Search over pressure for the wanted lattice parameter a of HgTe (zinc blende)

For HgTe (zinc blende), we are looking for the pressure that gives a lattice parameter a of 6.4406 Å within 0.0090 Å. Each run is a PBE+D3 calculation in CP2K 2026.2. The available settings are 0, 1, 2, 3 and 4 GPa, and nothing in between can be run.

First up is the run at 0 GPa, which gives 6.5875 Å. Our current value is too high, and pressure usually shortens the lattice parameters. That tells us which side to search, so the next setting was 1 GPa, giving 6.5348 Å. Drawing a straight line through the last two results puts the target near 2.8 GPa. We ran the closest available setting, 3 GPa, and got 6.4466 Å. That result falls inside the tolerance, which completes the search.